Which of 8 crystals that contain platinum has a heat capacity at 300 K of 22.6 J/(K·mol of atoms), within 0.2 J/(K·mol of atoms)? Candidates are calculated one by one with r2SCAN in VASP 6.6.1. For all candidates, the mean atomic mass is available beforehand:

| candidate | mean atomic mass (u) |
|---|---|
| NbPtSi (Pnma) | 105 |
| CoPtO2 (R-3m) | 72 |
| CoPtSi (half-Heusler) | 94 |
| PtSi2 (fluorite) | 84 |
| PtSnO4 (P2/m) | 63 |
| Al3Pt5 (Cmmm) | 132 |
| PtRhSi (half-Heusler) | 109 |
| TaPt (Pmma) | 188 |

Earlier results for crystals that contain platinum show that a higher mean atomic mass mostly goes with a higher heat capacity at 300 K. This guides the choice.

The first candidate is Al3Pt5. Its heat capacity at 300 K comes out as 24.1 J/(K·mol of atoms). The last result is above the target, so the search moves to a lower mean atomic mass. PtRhSi, with 109 u, gives 22.9 J/(K·mol of atoms). Linear estimate from the last two results: a mean atomic mass near 103 u. Of the remaining candidates, NbPtSi, at 105 u, comes nearest. Result: 23.2 J/(K·mol of atoms). The result for NbPtSi moved away from the target, against the rule of thumb. Mean atomic mass is not all that counts. To bring the value down, the next candidate has a lower mean atomic mass: CoPtSi (94 u). It returns 22.5 J/(K·mol of atoms). That matches 22.6 J/(K·mol of atoms) within the tolerance, so this is the crystal.